## Screening crystals that contain bismuth for a target band gap

This section searches 11 crystals that contain bismuth for one with a band gap of 0.746 eV, within 0.080 eV, calculating one candidate at a time with HSE06@PBE in GPAW 26.7.0. Structural relaxation preceded the calculations and was done with PBE.

The mean atomic mass, already known, is listed for each candidate below.

```json
[
  {"candidate": "InBiF4", "structure": "P2_1", "mean atomic mass (u)": 66.63},
  {"candidate": "KYTaBiO6", "structure": "P4mm", "mean atomic mass (u)": 61.39},
  {"candidate": "GaIn2BiSe6", "structure": "R3", "mean atomic mass (u)": 98.22},
  {"candidate": "GaIn2BiS6", "structure": "R3", "mean atomic mass (u)": 70.07},
  {"candidate": "TaBiO4", "structure": "Cmmm", "mean atomic mass (u)": 75.65},
  {"candidate": "BiSbO4", "structure": "Cmmm", "mean atomic mass (u)": 65.79},
  {"candidate": "AgBiSe2", "structure": "R-3m", "mean atomic mass (u)": 118.70},
  {"candidate": "Ca4BiAsO", "structure": "I4mm", "mean atomic mass (u)": 65.74},
  {"candidate": "K2Mg2BiSb", "structure": "P4mm", "mean atomic mass (u)": 76.26},
  {"candidate": "NaBiP2Se6", "structure": "P2_1", "mean atomic mass (u)": 76.77},
  {"candidate": "NaBiS2", "structure": "R-3m", "mean atomic mass (u)": 74.02}
]
```

Earlier results for crystals that contain bismuth show that those with a higher mean atomic mass mostly have a smaller band gap. This guides the choice of candidates.

Starting with TaBiO4, the calculation gives 3.076 eV. With the value above the target, AgBiSe2 is tried next for its higher mean atomic mass of 118.70 u. The result is 0.734 eV. That is close enough to 0.746 eV, so the search stops after two runs.